# Finding the strain along [110] under uniaxial stress that gives ZrWTe8 (P422) a chosen volume per atom

Using PET-OMat-S in UPET, we vary the strain along [110] under uniaxial stress for ZrWTe8 (P422) until its volume per atom comes to 30.69 Å³, within 0.03 Å³. Only the settings 0, +0.8, +1.6 and +2.4 % are available for runs.

The search begins with a run at +1.6 %, which gives 30.61 Å³.

So far the result is too low, and stretching a crystal usually gives it more volume. That points to +2.4 % as the next setting. It gives 30.74 Å³.

Neither +1.6 % nor +2.4 % gives a result within the tolerance, although the target of 30.69 Å³ lies between them and no setting lies between the two. Of these, +2.4 % is closest, with 30.74 Å³. Drawing a straight line between the two results, the target would be reached at about +2.09 %.